Finding the strain along [001] under uniaxial stress that gives Mn6GeSnC2 (P4/mmm) a wanted density

Our aim is to tune the strain along [001] under uniaxial stress until the density of Mn6GeSnC2 (P4/mmm) equals 7.99 g/cm³ within 0.01 g/cm³, with every step computed using PBE in VASP. Runs can be made at 0, +1, +2 and +3 %, but not at values in between or beyond these.

At +2 %, the initial run gives a value of 7.88 g/cm³. The result up to this point is too low. It is known that stretching a crystal usually lowers its density, so the setting has to be shifted accordingly, and with 0 % the calculation gives 7.99 g/cm³. The result is close enough to the target value of 7.99 g/cm³ to fall within the tolerance, and the search is complete after two runs.